There are 14 crystals that contain selenium to choose from. We want one whose minimum direct gap is 0.73 eV, to within 0.03 eV. The minimum direct gap is calculated for each candidate in turn, with VASP 6.6.1 at the PBE+D3(BJ) level. We list the mean atomic mass of each candidate, which is already known.

```
candidate          mean atomic mass (u)
ZnSe (wurtzite)                   72.18
WMoTeSe3 (Imm2)                  107.38
MoSeS (C2/m)                      68.99
MoTeSe (P3m1)                    100.84
WMo3Se7S (P3m1)                   88.05
Mo2SeS3 (C2/m)                    61.18
Bi2Se3 (Pnma)                    130.97
Zr2HfSeS5 (P3m1)                  66.69
SiSe2 (I-42d)                     62.01
Cd2SeS (R3m)                      83.96
Re3Te2Se2Br (P-1)                131.46
ZrHf3Se2S6 (Pm)                   81.42
AlCuSe2 (I-42d)                   62.12
Ga6SeS5 (Cm)                      54.80
```

In earlier results for crystals that contain selenium, candidates whose mean atomic mass is higher mostly have a minimum direct gap that is smaller. We rely on this when choosing.

For Mo2SeS3, the first candidate, we get 1.40 eV. The result is above the target. The next candidate should have a higher mean atomic mass. We take MoTeSe, whose mean atomic mass is 100.84 u, and get 0.74 eV. This crystal meets the target of 0.73 eV within the tolerance. We stop here, after two runs.